### A target effective electron mass among crystals that contain strontium

We want to find, among 17 crystals that contain strontium, a crystal whose effective electron mass is 1.363 mₑ, allowing 0.050 mₑ. The effective electron mass is calculated for one candidate after another with PBEsol in VASP. For each candidate the minimum direct gap is known from earlier calculations, and the values are as follows.

| candidate | structure | minimum direct gap (eV) |
|---|---|---|
| SrCaTi2O6 | Fm-3m | 1.835 |
| Cs5Sr2Sb3 | I4/mmm | 0.378 |
| Sr3Hf2O7 | I4/mmm | 3.779 |
| Sr2ZrHfO6 | Amm2 | 3.807 |
| SrCa2P2O8 | R-3m | 5.441 |
| RbSrInP2 | P-4m2 | 0.636 |
| SrZrO3 | Pnma | 3.761 |
| Sr2NbBiO6 | I4/m | 2.114 |
| SrCdBiF | P4/nmm | 0.412 |
| SrCa2Te3 | P-3m1 | 2.388 |
| BaSrHfSnO6 | P4_2/mmc | 3.465 |
| SrCaSi | Pnma | 0.349 |
| K2SrNb2O7 | I4/mmm | 1.919 |
| SrHf2ZnO6 | P4/mmm | 0.535 |
| SrSc2ZrO6 | P4/mmm | 1.382 |
| BaSr3Si4N8 | Cm | 2.761 |
| SrTiO3 | I4/m | 2.927 |

Earlier results for crystals that contain strontium show that those with a larger minimum direct gap mostly have a larger effective electron mass, and this guides the choice.

The first candidate is RbSrInP2, and its effective electron mass comes out as 0.207 mₑ. Since the value is too low, we pick a candidate with a larger minimum direct gap. That is Sr2ZrHfO6, at 3.807 eV, which yields 0.661 mₑ. The value falls short, so we go to SrCa2P2O8, whose minimum direct gap of 5.441 eV is larger. We obtain 1.362 mₑ. The search is complete after three runs, since this crystal meets the requirement.